The search covers 15 crystals that contain gallium, looking for an estimated Vickers hardness of 21.5 GPa give or take 0.6 GPa. Each candidate is calculated in turn, with PET-MAD-S 1.6 in UPET 0.3.1. The table lists the formation energy for each candidate, taken from earlier calculations.

<table>
<tr><th>candidate</th><th>formation energy (eV/atom)</th></tr>
<tr><td>Al2Ga2SbAs3 (Amm2)</td><td>-0.429</td></tr>
<tr><td>Ga3In2BSb6 (P3m1)</td><td>-0.019</td></tr>
<tr><td>GaAl3N4 (Pm)</td><td>-1.405</td></tr>
<tr><td>Ga2InSb2As (Cm)</td><td>-0.267</td></tr>
<tr><td>Al2GaIn2As5 (R3m)</td><td>-0.460</td></tr>
<tr><td>Ga2BP3 (Cmc2_1)</td><td>-0.406</td></tr>
<tr><td>Al2GaInSb4 (Amm2)</td><td>-0.233</td></tr>
<tr><td>Al2GaAs2P (I-4m2)</td><td>-0.591</td></tr>
<tr><td>Al5GaAs6 (P31m)</td><td>-0.576</td></tr>
<tr><td>Ga7Sb5As2 (R3m)</td><td>-0.272</td></tr>
<tr><td>Al2Ga2InP5 (R3m)</td><td>-0.557</td></tr>
<tr><td>GaBSbAs (Pmm2)</td><td>0.076</td></tr>
<tr><td>AlGaB2N4 (P3m1)</td><td>-0.851</td></tr>
<tr><td>AlGaIn2Sb2As2 (P-4m2)</td><td>-0.313</td></tr>
<tr><td>AlGaInAsP2 (Pmm2)</td><td>-0.506</td></tr>
</table>

Earlier results suggest a rule for crystals that contain gallium. Those with a higher formation energy mostly show a lower estimated Vickers hardness, and the next candidate is picked accordingly. The search starts with Ga2InSb2As, whose estimated Vickers hardness comes out at 4.3 GPa. Since the value is too low, AlGaB2N4 is chosen for its lower formation energy of -0.851 eV/atom. Its result is 21.2 GPa. This is the crystal in question, and the search ends.